**Biaxial strain in the (100) plane required for a target electronic permittivity in Ba2TaBiO6 (Pmm2)**

This section determines the biaxial strain in the (100) plane for which Ba2TaBiO6 (Pmm2) has an electronic permittivity of 4.388, with a tolerance of 0.010. The calculations were done with VASP 6.6.1 at the PBE level. Runs are limited to 0, +1.5, +3 and +4.5 %.

The first run, at 0 %, gives 4.617. Starting from an end setting gave a result that is too high. The search therefore proceeds in the one direction left open, to +3 %, where the result is 4.462. A straight line through the last two runs reaches the target at about +4.4 %. The nearest available setting is +4.5 %, which gives 4.387. The deviation from the target is within the tolerance, which ends the search.